At which share of Se replaced by S does the formation energy of GaAgHg2Se4 (I-42m) reach -0.388 eV/atom, to within 0.001 eV/atom? Calculations with r2SCAN in VASP 6.6.1 are used to find out. Runs are possible at 0, 25, 50, 75 and 100 % and at no other settings.

The first run, at 75 %, gives -0.405 eV/atom. This is below the target. With only one result, the direction is not yet known, so a second run at 100 % is needed. It yields -0.414 eV/atom. Drawing a straight line through the last two results, we expect the target at about 28 %. The nearest setting we can use is 25 %. It gives -0.392 eV/atom. A straight line through the last two runs reaches the target at about 11 %. The nearest available setting is 0 %, which gives -0.388 eV/atom. The result falls within the tolerance, so no further runs are needed. In all, four runs were made.